Finding a crystal with the wanted longitudinal speed of sound among crystals of four elements

The target was a longitudinal speed of sound of 3.676 km/s, within 0.100 km/s, and the candidates were 10 crystals of four elements. I calculated them one at a time with PET-OMat-S in UPET. Values of volume per atom for all candidates were available from earlier calculations, as follows:

| candidate | volume per atom (Å³) |
|---|---|
| TaNbMoP3 (P3m1) | 15.515 |
| Al2GaIn3Sb6 (P3m1) | 33.281 |
| NaLiAu2Ge2 (Imm2) | 19.635 |
| TiTaV2Si4 (Pmm2) | 14.415 |
| Cd2Hg3Te4Se (Cm) | 35.375 |
| Hg2GeSnAs4 (I-4) | 28.201 |
| WMoSi2Ge2 (Amm2) | 14.484 |
| AlGa2InSb4 (Pmm2) | 31.632 |
| HfTi2V2N5 (R-3m) | 9.750 |
| ZrHfTi2Si8 (Amm2) | 15.508 |

I relied on a trend seen in earlier results for crystals of four elements: a larger volume per atom mostly came with a lower longitudinal speed of sound. I started with ZrHfTi2Si8, which gave 6.773 km/s. Too high, so I moved to a larger volume per atom and tried AlGa2InSb4, whose volume per atom is 31.632 Å³. The result was 3.824 km/s. From a linear estimate based on the last two results, the target corresponded to a volume per atom of roughly 32.441 Å³. The closest remaining candidate was Al2GaIn3Sb6, at 33.281 Å³, which gave 3.740 km/s. With this crystal inside the tolerance, the search was complete after three runs.